We are looking for a mean nearest-neighbour distance of 3.014 Å, within 0.030 Å, among 10 crystals of space group Fm-3m. The mean nearest-neighbour distance is calculated for one crystal at a time, with PBE in VASP 6.6.1. For every candidate the mean atomic mass is already known. Here it is:

```
candidate,mean atomic mass (u)
Sr2MgReSe6,86.0
YSc6AlN8,31.1
Cs2LiMnC6N6,30.2
ScTaGe2O6,46.7
Ba2ZnReO6,62.2
Ta3Nb,158.9
Cs2TlAuBr6,114.7
BaNb2PbO6,62.6
Cs2AuPtF6,77.2
Sr2MgReS6,57.8
```

For crystals of space group Fm-3m, earlier results show the mean atomic mass and the mean nearest-neighbour distance mostly rising together, so a higher mean atomic mass suggests a larger mean nearest-neighbour distance. That guides our choice.

Starting with Ba2ZnReO6, we get 2.158 Å.

Being below the target, the result points to a higher mean atomic mass. For Cs2TlAuBr6 (mean atomic mass 114.7 u), the calculation gave 3.000 Å.

The result is close enough, so the search can stop here with this crystal.